Sought: the biaxial strain in the (110) plane that brings the density of GaInCdSe4 (I-4) to 5.636 g/cm³, within 0.020 g/cm³. Each run uses r2SCAN in GPAW. The available settings are -4.5, -3, -1.5 and 0 %. No other setting can be run.

The first run, at 0 %, gives 5.314 g/cm³. It is known that stretching a crystal usually lowers its density. Because the current value is too low, the next run used -1.5 % and obtained 5.428 g/cm³. By a straight line through the last two runs, the target lies at about -4.2 %. Taking the nearest setting, -4.5 %, the result is 5.646 g/cm³. That result is within the tolerance, and the search stops after three runs.